**Crystals of space group Cm screened for a target Young's modulus**

We look for a crystal with a Young's modulus of 63.4 GPa, within 7.0 GPa, among 9 crystals of space group Cm. Candidates are calculated one at a time with PET-OMat-S, using UPET 0.3.1. The following table gives the mean nearest-neighbour distance of the candidates, based on earlier calculations.

\begin{tabular}{lr}
\hline
candidate & mean nearest-neighbour distance (Å) \\
\hline
AlWMo2N4 & 1.92 \\
GaIn2N3 & 2.06 \\
Mg2Cd2TeSe3 & 2.65 \\
Ca4I5Br3 & 3.02 \\
AlGaIn2Sb3As & 2.64 \\
KBaAl2Au2 & 2.84 \\
ScAl2Ga2InN6 & 1.96 \\
GePb6C5 & 2.36 \\
TaW5N6 & 2.20 \\
\hline
\end{tabular}

For crystals of space group Cm, earlier results indicate that the Young's modulus is mostly lower where the mean nearest-neighbour distance is larger. The choice of candidates follows this trend.

First, GaIn2N3 is calculated, giving 172.7 GPa. The result is above the target. We therefore move to a crystal with a larger mean nearest-neighbour distance, namely GePb6C5 (2.36 Å), which gives 105.5 GPa. A linear estimate puts the target at a mean nearest-neighbour distance of about 2.55 Å. Of the remaining crystals, AlGaIn2Sb3As comes closest with 2.64 Å, and its calculation gives 60.1 GPa. The result lies within the tolerance, which makes this the crystal the search set out to find.